Among 12 crystals of space group Imma, one with a longitudinal speed of sound within 0.20 km/s of 6.24 km/s is sought. Calculations are performed with PET-OMAD-S in UPET 0.3.1 for a single candidate at a time. For each candidate, the volume per atom is available from earlier calculations. The values are as follows.

| candidate | volume per atom (Å³) |
|---|---|
| ZrNbW | 18.84 |
| K2Li2TeS | 25.33 |
| HfSnS4 | 22.67 |
| ScAlGa | 17.20 |
| TaVRe | 15.34 |
| MgPtPb | 20.34 |
| Ge2SnN4 | 11.03 |
| ZrTaW | 18.53 |
| WSnSe4 | 25.08 |
| MgSn2PbTe4 | 30.54 |
| CsKPdCl4 | 32.38 |
| NbVC2 | 9.96 |

Among crystals of space group Imma, a larger volume per atom has in earlier results mostly gone with a lower longitudinal speed of sound, and the selection is guided accordingly.

Starting with CsKPdCl4, one obtains a longitudinal speed of sound of 2.64 km/s. As the result falls short of the target, the next candidate should have a smaller volume per atom. ZrTaW, at 18.53 Å³, is chosen and yields 4.14 km/s. This is too low, so a crystal with a smaller volume per atom is taken next. The choice is NbVC2, with a volume per atom of 9.96 Å³, and it gives 8.38 km/s. A linear estimate from the two latest results gives a volume per atom of approximately 14.29 Å³. Of the candidates not yet calculated, TaVRe lies nearest at 15.34 Å³, and it yields 4.75 km/s. According to a linear estimate based on the last two results, the target corresponds to a volume per atom of about 13.13 Å³. Ge2SnN4, at 11.03 Å³, is the closest candidate remaining and gives 7.15 km/s. On the basis of the results so far and the rule that guided the search, the wanted crystal should have a volume per atom between 11.03 Å³ and 15.34 Å³. None of the remaining untried candidates lies in that range, so the search ends here without a match. The closest result was that of Ge2SnN4, with 7.15 km/s.